Our aim is a volume per atom of 13.535 Å³ for Ti2PtIrSi4 (Pm), within 0.050 Å³, by choosing the biaxial strain in the (100) plane. We find the right setting through SCAN calculations done with VASP. The settings open to us are limited to -3, -1.5, 0, +1.5 and +3 %, so only these can be considered.

At 0 %, the first calculation yields 13.987 Å³. The result is too high. Physics helps with the next choice here: stretching a crystal usually gives it more volume. Following this, we move to -3 %, which gives 13.562 Å³. The result is within the tolerance of the target value, so no further runs are needed. In total the search took two runs.